Finding a wanted mean nearest-neighbour distance among crystals of space group R3

The aim is to find which of 9 crystals of space group R3 has a mean nearest-neighbour distance of 1.976 Å, within 0.010 Å. The mean nearest-neighbour distance is calculated with PBE in Quantum ESPRESSO, one candidate at a time.

The table lists each candidate together with its mean atomic mass, which is already known.

```
candidate   mean atomic mass (u)
Y3ScIn4O12                  48.1
Mg2ZrGeO6                   30.8
GaCuSn2O6                   46.7
Zr6PC2N                     61.6
InCuSn2O6                   51.2
AlB5N6                      13.8
TiV2RuO6                    34.7
NaLiTaNbS6                  49.6
AlCuSn2O6                   42.4
```

In earlier results for crystals of space group R3, those with a higher mean atomic mass mostly had a larger mean nearest-neighbour distance. The search relies on this trend when choosing candidates.

1. The search begins with Zr6PC2N, and the calculation gives 2.323 Å.
2. Since the result is above the target, a crystal with a lower mean atomic mass is chosen next. This is AlCuSn2O6, whose mean atomic mass is 42.4 u, and its result is 1.999 Å.
3. Because the last result is too high, the search moves to a crystal with a lower mean atomic mass, namely TiV2RuO6 (34.7 u). The result is 1.974 Å.

This is close enough to the target of 1.976 Å, and the search among the crystals ends here.